Minimum direct gap of crystals of space group R3m and selection of a candidate

A crystal with a minimum direct gap of 1.04 eV, within a tolerance of 0.10 eV, is sought among 10 crystals of space group R3m. Calculations are performed one crystal at a time, with LAK in VASP 6.6.1. The crystal structures used here had previously been relaxed with PBEsol.

For guidance, the mean atomic mass of every candidate, known in advance, is tabulated below.

| candidate | mean atomic mass (u) |
|---|---|
| Ca3AsPO8 | 27 |
| Sc2O3 | 28 |
| Al2Ga3Sb5 | 87 |
| Zn3Cd2O5 | 50 |
| Al4Sb3As | 69 |
| Ca3BiPO8 | 38 |
| MgCd4Te2Se3 | 97 |
| SnPb4TeSe4 | 139 |
| Ga4InP5 | 55 |
| Ca3SbPO8 | 31 |

Among crystals of space group R3m, a higher mean atomic mass has mostly been found together with a smaller minimum direct gap in earlier results, and the search is guided accordingly. Sc2O3 was calculated first and yielded 4.20 eV. To bring the value down, the search moved to a higher mean atomic mass: MgCd4Te2Se3, with 97 u, gave 1.05 eV. The target is met by MgCd4Te2Se3, at 1.05 eV. The search required two runs.